At which biaxial strain in the (001) plane does the volume per atom of TiSi (Cmmm) come to 14.1 Å³, within 0.1 Å³? To answer this, r2SCAN calculations are run in the unnamed code at several settings. Runs are available only at the following settings: -1.5, 0, +1.5 and +3 %.

The starting point is 0 %, and the result there is 14.4 Å³. A result that is too high can be corrected with a known relation, namely that stretching a crystal usually gives it more volume. Following it, the search continues at -1.5 %, which gives 14.1 Å³. The search is complete after two runs, because this value is within the tolerance.